Task: which of 13 crystals of space group P3m1 has a minimum direct gap of 0.58 eV, within 0.06 eV? We calculate the minimum direct gap with r2SCAN in GPAW 26.7.0, one candidate at a time. The table below lists the known mean atomic mass of each candidate.

| candidate | mean atomic mass (u) |
|---|---|
| Si5Ge11 | 58.71 |
| GaAlP2 | 39.66 |
| Cd2Hg2SeS3 | 100.14 |
| AlGa5Sb6 | 92.18 |
| LuCdCuAs2 | 100.15 |
| Zn5CdO6 | 44.61 |
| Mg5HgS6 | 42.87 |
| Si3CO8 | 18.69 |
| ZnCd3S4 | 66.36 |
| LiAlTe2 | 72.28 |
| AlGeP | 43.53 |
| ZrCdN2 | 57.91 |
| Al5BP6 | 27.63 |

We use a trend from earlier results. In crystals of space group P3m1, a higher mean atomic mass usually comes with a smaller minimum direct gap. For GaAlP2, the first candidate, the minimum direct gap is 2.05 eV. The result is too high, so we go to a higher mean atomic mass. The next candidate is LiAlTe2 (mean atomic mass 72.28 u). We get 1.54 eV. This is too high. So we pick a crystal with a higher mean atomic mass: Cd2Hg2SeS3, with 100.14 u. It gives 0.43 eV. This falls short. We try AlGa5Sb6, with a lower mean atomic mass of 92.18 u. It gives 0.54 eV. This matches the target of 0.58 eV. The search ends here.